We look for the share of As replaced by P that gives BAs (wurtzite) a maximum zone-centre vibration frequency of 784.8 cm⁻¹, within 5.0 cm⁻¹. Each run is a HISS calculation in the unnamed plane-wave code. The available settings are 0, 25, 50, 75 and 100 %. No other values can be used.

The first run is at 50 %. It gives 818.9 cm⁻¹. Too high. With only one run, the direction is unknown. So we try 100 % next and get 868.2 cm⁻¹. A straight line through the last two runs reaches the target at about 15 %. The nearest available setting is 25 %. It gives 787.0 cm⁻¹. The result is within the tolerance. The search is done.